Among 9 crystals of space group C2 that contain carbon, I looked for one with a bulk modulus of 75.14 GPa (within 9.00 GPa), calculating candidates one by one with PET-OMAD-S in UPET 0.3.1.

The table below gives the formation energy of the candidates, taken from earlier calculations.

```
candidate   formation energy (eV/atom)
Si6GeSn4C                        0.250
Si8Ge2SnC                        0.150
NbW2CN2                         −0.630
Si3GeSnC3                        0.241
Ti3MoSi2C6                       0.029
Ge4SnPb5C2                       0.728
Zr2HfCN2                        −1.688
Ge4Sn5PbC2                       0.505
TaNbC2                          −0.663
```

The choice of the next candidate is guided by earlier results for crystals of space group C2 that contain carbon, in which a higher formation energy mostly coincided with a lower bulk modulus. The first candidate is Si3GeSnC3, with a calculated bulk modulus of 146.44 GPa. That is too high, so the next candidate should have a higher formation energy: Ge4Sn5PbC2, at 0.505 eV/atom. It gave 62.54 GPa. Draw a straight line through the last two points. It reaches the target at a formation energy of roughly 0.465 eV/atom. Si6GeSn4C, at 0.250 eV/atom, is the closest match left. It gives 73.71 GPa. This crystal is therefore the one that was sought.